## Picking out a crystal of wanted change in volume per atom from lanthanum-doped crystals that contain oxygen

Target: a change in volume per atom of 3.01 %, within 0.20 %, from a pool of 12 lanthanum-doped crystals that contain oxygen. Each run covers one candidate, using PBE in VASP 6.6.1.

The table below lists the distance to the site's neighbours for each candidate, as known from earlier calculations.

<table>
<tr><th>candidate</th><th>crystal structure</th><th>defect</th><th>mean distance to neighbours (Å)</th></tr>
<tr><td>Zr2TiSiO8</td><td>I-4m2</td><td>La-doped, cell of 36 atoms</td><td>2.416</td></tr>
<tr><td>Ba2SrZr3O9</td><td>P-3m1</td><td>La-doped, cell of 30 atoms</td><td>2.952</td></tr>
<tr><td>BaSrNb2O6</td><td>Fm-3m</td><td>La-doped, cell of 40 atoms</td><td>2.860</td></tr>
<tr><td>SrTiO3</td><td>cubic perovskite</td><td>La-doped, cell of 40 atoms</td><td>2.739</td></tr>
<tr><td>ZnCdO2</td><td>P3m1</td><td>La-doped, cell of 36 atoms</td><td>2.272</td></tr>
<tr><td>LuY3O6</td><td>R3</td><td>La-doped, cell of 30 atoms</td><td>2.446</td></tr>
<tr><td>Zn2CdO3</td><td>P3m1</td><td>La-doped, cell of 24 atoms</td><td>2.271</td></tr>
<tr><td>Mg2Zr3O8</td><td>P6_3mc</td><td>La-doped, cell of 26 atoms</td><td>2.384</td></tr>
<tr><td>ScIn3O6</td><td>R3</td><td>La-doped, cell of 30 atoms</td><td>2.425</td></tr>
<tr><td>BiFeO3</td><td>R3c</td><td>La-doped, cell of 30 atoms</td><td>2.384</td></tr>
<tr><td>BaO</td><td>rock salt</td><td>La-doped, cell of 32 atoms</td><td>2.528</td></tr>
<tr><td>MgZnCdO3</td><td>P3m1</td><td>La-doped, cell of 24 atoms</td><td>2.278</td></tr>
</table>

The choice is guided by earlier results for lanthanum-doped crystals that contain oxygen: where the distance to the site's neighbours is larger, the change in volume per atom is mostly smaller.

1. A first run on La-doped BaSrNb2O6 yields 0.15 %.
2. The value lies below the target. Next is La-doped BaO, whose distance to the site's neighbours of 2.528 Å is smaller, and it gives -1.71 %.
3. Contrary to the rule of thumb, La-doped BaO moved further from the target. Distance to the site's neighbours alone does not decide the outcome, and we carry on. Since the result falls short, the next pick has a smaller distance to the site's neighbours: La-doped Zn2CdO3 at 2.271 Å, yielding 2.87 %.

With this result, the crystal that was looked for is found after three runs.